### Search over thickness of a film with (101) faces for a chosen electron affinity of ZrO2 (P4_2/nmc)

Target: an electron affinity of 2.893 eV for ZrO2 (P4_2/nmc), within 0.003 eV. Calculations with r2SCAN+D3(BJ) in the unnamed code search over thickness of a film with (101) faces. Runs can be made at 5.9, 8.8, 11.8 and 14.7 Å and at no other settings.

Run one: 11.8 Å, with 2.887 eV. One run cannot tell which way raises the value. A run at 5.9 Å gives 2.783 eV. That step went the wrong way. Crossing to the other side, at 14.7 Å, gives 2.894 eV. This is within tolerance of the target, 2.893 eV, and the search ends after three runs.